The task: find the strain along [110] under uniaxial stress at which Fe6CoPt (P4/mmm) has a volume per atom of 12.346 Å³, give or take 0.004 Å³. Calculations with MACE-MPA-0, run in MACE, will answer it. Keep in mind that runs can only be done at the following settings: -3, -2, -1 and 0 %.

The first calculation, at -1 %, gives 12.406 Å³. So far the value is too high. Since stretching a crystal usually gives it more volume, the next setting should lie on the side this points to, so we try -3 %. It gives 12.347 Å³. Here the result matches the target of 12.346 Å³ within the tolerance, and the search ends.